# Search over strain along [0001] under uniaxial stress for a chosen transverse strain of ZnCdO2 (P3m1)

This section looks for the strain along [0001] under uniaxial stress that gives ZnCdO2 (P3m1) a transverse strain of 0.4 %, within 0.1 %. All runs use PBEsol in VASP. Calculations are available only at -1.5, -0.75, +0.75 and +1.5 %.

Run 1 is at +0.75 % and gives -0.3 %. A result that is too low calls for a change of setting. The change is chosen because a crystal that is stretched in one direction usually shrinks across it. -1.5 % is taken next. It yields 0.7 %.

The last two runs define a straight line. It meets the target at about -0.83 %. The next run is at -0.75 %, the nearest available setting, and gives 0.3 %. The tolerance is met. The search took three runs in total.